Our question: at what share of Sr replaced by Pb does the volume per atom of Sr2CuO3 (Immm) reach 14.654 Å³, within 0.030 Å³? We answer it with PBEsol calculations in the unnamed plane-wave code. Keep in mind that we cannot pick any setting we like. Runs exist for 0, 25, 50, 75 and 100 % and nothing else.

We start at 50 %. The result is 14.478 Å³. Too low. We need a second point to see which way the value moves. At 75 % it is 14.646 Å³. That meets the tolerance. No further runs are needed.